### Which biaxial strain in the (0001) plane gives GaN (wurtzite) the wanted mean nearest-neighbour distance

We search for the biaxial strain in the (0001) plane that brings the mean nearest-neighbour distance of GaN (wurtzite) to 1.9624 Å, with a tolerance of 0.0008 Å. Each run uses r2SCAN in VASP. The choice of settings is limited to 0, +1.5, +3 and +4.5 %.

A first run at 0 % returns 1.9493 Å.

The value so far is too low. Since stretching a crystal usually moves its atoms apart, the next run uses +1.5 %. It gives 1.9602 Å.

The last step went the right way but not far enough. The next run, at +3 %, gives 1.9627 Å.

This meets the target of 1.9624 Å within the tolerance, and the search stops.